Selection by density of states near the Fermi level among crystals that contain tantalum

This entry records a search among 11 crystals that contain tantalum for one with a density of states near the Fermi level of 0.408 states/eV per atom, to within 0.010 states/eV per atom. Candidates are calculated one after another using BLYP in Quantum ESPRESSO 7.5. The geometries were not relaxed in these calculations but taken from an earlier relaxation with PBEsol. The candidates and their known values of the mean atomic mass are listed below.

```
candidate   structure  mean atomic mass (u)
TaWAs2           Pmm2                   129
SrTaNb2O6        Amm2                    55
TaW7             C2/m                   183
TaW2             Fmmm                   183
Ba2TaRuO6       Fm-3m                    65
HfTa2WSi4          Pm                   105
TaN           WC type                    97
TaNbAsP          Imm2                    95
Ta2NbRu3       P4/mmm                   126
TiTa3Al2C2       P3m1                    84
BaTaNb2O6          Cm                    60
```

For crystals that contain tantalum, previous results indicate that the density of states near the Fermi level is mostly higher when the mean atomic mass is higher. This is used to order the candidates.

1. First, TiTa3Al2C2 was calculated, giving 0.352 states/eV per atom.
2. The result falls short of the target. The next candidate is therefore TaN, whose mean atomic mass is higher at 97 u. Its result was 0.034 states/eV per atom.
3. Against expectation, TaN gave a result further from the target. The mean atomic mass does not account for everything, and the search goes on. As the value is too low, the search moved to a higher mean atomic mass, choosing TaW7 (183 u). The calculation gave 0.415 states/eV per atom.

The result matches the target of 0.408 states/eV per atom, so this is the crystal that was looked for. The search took three runs.